The task is to find the biaxial strain in the (001) plane at which SrCaTi2O6 (Pmm2) has a minimum direct gap of 3.95 eV, to within 0.03 eV. The calculations use r2SCANh in the unnamed code. All structures were first relaxed with PBE. Only then were the listed properties calculated, with a different method. For this question, results exist at -1.5, -1, -0.5 and 0 % only.

At 0 %, the starting point, the result is 3.66 eV. Run one used an extreme setting and fell short of the target. With only one direction left to try, −0.5 % came next and gave 3.76 eV. The last two results, joined by a straight line, reach the target at about −1.45 %. Taking the nearest available setting, −1.5 %, gives 4.01 eV. Since the target falls between the values at −1.5 % and −0.5 %, we try −1 %, which lies between them, and obtain 3.87 eV. Here the target falls in a gap. The results for the neighbouring settings −1.5 % and −1 % lie on either side of 3.95 eV, and neither is within the tolerance. The nearest is −1.5 %, which gives 4.01 eV. A linear estimate between the two places the target at roughly −1.29 %.